Which of the 12 crystals of four elements reaches a volume per atom of 25.8 Å³, within 0.4 Å³? The candidates are calculated in turn with PBE+D3(BJ), using the unnamed code.

The table below lists the candidates together with their mean atomic mass, which is already known.

| candidate | structure | mean atomic mass (u) |
|---|---|---|
| Sn3TeSe4S | P3m1 | 92 |
| Ti3Br5ClF6 | C2 | 46 |
| HfSn3Se2S6 | C2/m | 74 |
| PtWTe2S2 | P-6m2 | 116 |
| Ti2AlPd3I2 | I-4m2 | 87 |
| ZrTi2SnTe8 | P2/m | 111 |
| Sn2TeSeS2 | P3m1 | 85 |
| TaSnSeS3 | P3m1 | 79 |
| Bi3SbTe3Se3 | Cm | 137 |
| TaSnTe2S2 | P-6m2 | 103 |
| WMo3Se3S5 | Cm | 72 |
| LuCuCl2F2 | P4mm | 58 |

The choice is guided by earlier results for crystals of four elements, which show that those with a higher mean atomic mass mostly have a larger volume per atom. Starting with HfSn3Se2S6, the volume per atom is found to be 23.2 Å³. Too low. We move to a higher mean atomic mass and take Sn3TeSe4S, whose mean atomic mass is 92 u. The result is 25.9 Å³. The result falls within the tolerance, and the search among the crystals stops here after two runs.